## Locating the thickness of a film with (11-20) faces at which MgGeN2 (P3m1) attains a target electron affinity

This study identifies, by calculation, the thickness of a film with (11-20) faces required for the electron affinity of MgGeN2 (P3m1) to equal 3.338 eV within 0.006 eV. All runs use PBE0@PBE as implemented in GPAW. The crystal structures had previously been relaxed with PBEsol. The settings considered here are limited to 6.4, 9.6, 12.8 and 16 Å.

The search begins at 16 Å, where the value is 3.379 eV.

With the extreme setting yielding an excessive value in the first run, the remaining candidates all lie on a single side. The subsequent calculation at 12.8 Å returns 3.337 eV.

The target is reproduced within the tolerance, and the search terminates at this point.